Screening crystals of space group Pm-3m by transverse speed of sound

Question: which of 16 crystals of space group Pm-3m has a transverse speed of sound of 1.511 km/s, within 0.100 km/s? The transverse speed of sound is calculated with PET-OMAD-S in UPET 0.3.1, one candidate at a time.

Each candidate's mean nearest-neighbour distance, as found in earlier calculations, is given in the table.

| candidate | mean nearest-neighbour distance (Å) |
|---|---|
| Sr3CaSe4 | 3.0625 |
| InNi3N | 2.0685 |
| Ba4TeS3 | 3.2625 |
| Nb4C3N | 2.2167 |
| Li4I3Cl | 2.8724 |
| Lu3InN | 2.5088 |
| BaCa3S4 | 2.9363 |
| BaSr3O4 | 2.6191 |
| TiGa3N4 | 2.1188 |
| AlIn3N4 | 2.2696 |
| Li8Te3S | 2.6151 |
| BaB6 | 1.9384 |
| CoNi3Si8 | 2.3068 |
| Zr3HfCN3 | 2.2829 |
| Sr4TeSe3 | 3.1557 |
| Rb4Br3F | 3.3311 |

Since earlier results for crystals of space group Pm-3m mostly pair a larger mean nearest-neighbour distance with a lower transverse speed of sound, the search is guided by the mean nearest-neighbour distance.

The first candidate is Li8Te3S. Its transverse speed of sound comes out as 2.454 km/s. To lower the result, the next crystal has a larger mean nearest-neighbour distance: BaCa3S4, 2.9363 Å, giving 3.280 km/s. BaCa3S4 moved the result away from the target, against the rule of thumb. So mean nearest-neighbour distance is not all that counts. The search continues. Since the value is too high, the next candidate has a larger mean nearest-neighbour distance: Rb4Br3F, with 3.3311 Å. Result: 1.569 km/s. That is the crystal we were looking for, found after three runs.